# Searching crystals of four elements for a target minimum direct gap

Using G0W0@PBE in VASP, we work through 11 crystals of four elements, one at a time, in search of a minimum direct gap of 2.0 eV within 0.1 eV. For the structures, we rely on a prior relaxation with PBE+D3(BJ).

The table below lists the known mean atomic mass of every candidate.

```
candidate   structure  mean atomic mass (u)
K2CaH2Cl2      P4/mmm                 27.31
Al2Se2BrCl       Pmm2                 54.54
SbAsTeSe2         R3m                 96.44
WMoSe3S          P3m1                 91.46
ZrHf2TiS8        P2/m                 62.71
LiInPCl           R3m                 47.05
BiSbSe2I2      P2_1/m                123.75
HgPbTeSe       P6_3mc                153.59
PtSnSe2S2          Pm                 89.31
PtSnSe2S2        P3m1                 89.31
KNbSb2O6         P4mm                 47.15
```

Among crystals of four elements, a higher mean atomic mass mostly goes with a smaller minimum direct gap, according to earlier results. The search uses this to pick the next candidate.

For the first candidate, K2CaH2Cl2, the calculation yields 6.6 eV.

To bring the result down, we take a crystal with a higher mean atomic mass, namely BiSbSe2I2 at 123.75 u. Its result is 2.0 eV.

The result for BiSbSe2I2, 2.0 eV, satisfies the target of 2.0 eV, so the search stops after two runs.